**Finding the biaxial strain in the (010) plane that gives W3MoSi7Ge (Amm2) a target density**

This search aims to find the biaxial strain in the (010) plane at which W3MoSi7Ge (Amm2) attains a density of 9.537 g/cm³, to within 0.040 g/cm³, using r2SCAN calculations in VASP. Because the runs could be performed only at -3, -1.5, 0, +1.5 and +3 %, the search for the wanted value is restricted to these settings.

Starting at +3 %, the calculation returns 8.904 g/cm³.

The value so far was too low. Because stretching a crystal usually lowers its density, the next run used +1.5 %, which gave 9.105 g/cm³.

Following a linear estimate of about -1.7 % from the last two runs, we take the closest available setting, -1.5 %, which gives 9.526 g/cm³.

The value is therefore acceptable, and the search concludes after three runs in total.

The table below lists every run described above, in the order in which it was made.

```
strain (%)  density (g/cm³)
3                     8.904
1.5                   9.105
-1.5                  9.526
```